Which thickness of a film with (001) faces gives BaSe (rock salt) a band gap of 1.98 eV, within 0.01 eV? This is found by calculation, with PBEsol in GPAW 26.7.0. Calculations are limited to 6.6, 9.8, 13.1 and 16.4 Å.

The search begins at 9.8 Å, which gives 1.81 eV.

The value is below the target. With only one run the direction is unclear, so 13.1 Å is tried next, giving 1.76 eV.

That moved away from the target, so the search turns back to 6.6 Å. It gives 1.98 eV.

That is within the tolerance, so the search ends here.